### A crystal with the chosen shear modulus among crystals of two elements

I am looking for a crystal among 8 crystals of two elements whose shear modulus is 36 GPa, within 3 GPa. Each candidate is calculated in turn with r2SCAN in VASP 6.6.1. The volume per atom of each candidate is known from earlier calculations and is listed below.

| candidate | volume per atom (Å³) |
|---|---|
| BaHg (CsCl type) | 35.90 |
| YBi (rock salt) | 31.70 |
| LaN (rock salt) | 18.61 |
| WMo3 (Fm-3m) | 15.77 |
| Si7C (I-42m) | 17.13 |
| CsI (CsCl type) | 49.10 |
| InAs (Pa-3) | 26.10 |
| MnF2 (P4_2/mnm) | 12.98 |

Among crystals of two elements, the volume per atom and the shear modulus have mostly moved in opposite directions in earlier results: where the volume per atom is larger, the shear modulus is usually lower. The search uses this as a guide. Starting with BaHg, the shear modulus is 15 GPa. Too low, so I pick YBi, whose volume per atom is smaller at 31.70 Å³. Its result is 36 GPa. With this, the crystal that meets the target of 36 GPa is found, and the search ends.